**Locating a prescribed minimum direct gap within crystals that contain lead**

Which of 10 crystals that contain lead has a minimum direct gap of 1.6 eV, within 0.2 eV? The minimum direct gap is calculated for one candidate at a time with r2SCAN0 in VASP. Before these calculations, the structures were relaxed with r2SCAN. The mean atomic mass of every candidate is already known. The table lists it.

| candidate | mean atomic mass (u) |
|---|---|
| TlPbCl3 (Pnma) | 103.59 |
| ZrTiPb2O6 (Fm-3m) | 64.95 |
| BaZr2PbO6 (P4mm) | 62.30 |
| Zn5PbSe3S3 (Cm) | 72.27 |
| BaSn2PbO6 (P4/mmm) | 67.79 |
| Hg5PbSe3S3 (Cm) | 128.60 |
| CaTi2PbO6 (P4mm) | 43.90 |
| Cd5PbSe3S3 (Cm) | 91.86 |
| BaZr2PbO6 (P4/mmm) | 62.30 |
| Pb5Te2Se3 (R-3m) | 152.81 |

Among crystals that contain lead, a higher mean atomic mass has in earlier results mostly gone together with a smaller minimum direct gap. The search draws on this tendency.

We begin with TlPbCl3, which gives 4.9 eV. Since the value is too high, the next candidate should have a higher mean atomic mass. For Pb5Te2Se3 (152.81 u), the result is 1.7 eV. With this result the target is met within the tolerance. This crystal is the answer, and the search took two runs.